Candidates with a given degree of spin polarisation near the Fermi level from crystals of space group P4mm that contain germanium

This section looks for a crystal among 9 crystals of space group P4mm that contain germanium whose degree of spin polarisation near the Fermi level is 31.5 %, within 1.0 %. Candidates are calculated one after another with PBEsol in VASP. Below, each candidate is shown with its mean atomic mass, which is available in advance.

```
candidate    mean atomic mass (u)
Ni2Ru2SiGe                   70.0
FeNi3Ir3Ge                  110.2
V2Mn2SiGe                    52.1
CoIr3Si2Ge2                 104.6
PtRuSiGe                     99.2
FeCo3Ni3Ge                   60.2
Mn3GaCo3Ge                   60.5
NiIrRuGe                    106.2
Zn3FeNi3Ge                   62.6
```

For crystals of space group P4mm that contain germanium, earlier results suggest that the degree of spin polarisation near the Fermi level is mostly lower where the mean atomic mass is higher. Candidates are chosen with this in mind.

1. Starting with Ni2Ru2SiGe, the calculation gives 21.8 %.
2. The result falls short of the target. Moving to a lower mean atomic mass, the next candidate is FeCo3Ni3Ge (60.2 u), which gives 38.2 %.
3. Drawing a straight line through the last two points, the target lies near a mean atomic mass of 64.2 u. The closest candidate left is Zn3FeNi3Ge, at 62.6 u, with a result of 31.4 %.

This is the crystal that was looked for, so the search ends here.